Search over pressure for a target lattice parameter c in KSi2BO6 (P2_12_12_1)

The question addressed here is what pressure gives KSi2BO6 (P2_12_12_1) a lattice parameter c of 10.3444 Å, within 0.0090 Å. It is answered by a sequence of r2SCAN+D3(BJ)-ATM calculations in the unnamed code. Calculations are available only at the following settings: 0, 1.5, 3 and 4.5 GPa.

The initial setting is 0 GPa, and the corresponding result is 10.4112 Å.

So far the result is too high. It is known that pressure usually shortens the lattice parameters. The search therefore moves to 1.5 GPa, which yields 10.3482 Å. The search concludes after two runs: at 1.5 GPa the 10.3444 Å target is met, with 10.3482 Å.